Finding the pressure that gives HfRuSn2O6 (P4/mmm) a chosen density

The question is which pressure brings the density of HfRuSn2O6 (P4/mmm) to 7.80 g/cm³, within 0.03 g/cm³. Runs with SevenNet-l3i5 in SevenNet are used to find it. Runs could be carried out at 0, 4, 8 and 16 GPa and at no other setting.

A first calculation is made at 0 GPa. It yields 7.62 g/cm³.

The value obtained so far was too low. It is known that pressure raises the density. The next run therefore used 8 GPa, on the side this points to. It gave 7.96 g/cm³.

Drawing a straight line through the last two points places the target near 4.2 GPa. At 4 GPa, the nearest setting, the result is 7.80 g/cm³.

This result lies within the tolerance, so the search ends here.